We look for the biaxial strain in the (001) plane at which the minimum direct gap of SiO2 (I-42d) equals 5.806 eV, allowing a tolerance of 0.005 eV. The answer comes from calculations with PBEsol in Quantum ESPRESSO. The runs were limited to 0, +0.75, +1.5 and +2.25 %, and any answer has to be chosen from among these settings.

The search starts at 0 %, and the value there is 5.835 eV.

The search began at one boundary of the settings, where the value proved too high. Moving to the only side left, it tries +0.75 % and finds 5.803 eV. This is within the tolerance, so the search ends here.